# Setting the volume per atom of TiAs (rock salt) by varying the biaxial strain in the (001) plane

Calculations with r2SCAN in VASP are used to find the biaxial strain in the (001) plane at which TiAs (rock salt) has a volume per atom of 16.4 Å³, to within 0.1 Å³. No settings other than -4.5, -3, -1.5 and 0 % were considered in the runs.

A first run at -1.5 % gives 16.9 Å³. So far the value is too high. -3 % is tried next, since stretching a crystal usually gives it more volume. It gives 16.4 Å³. The target is thus met within the tolerance after two runs.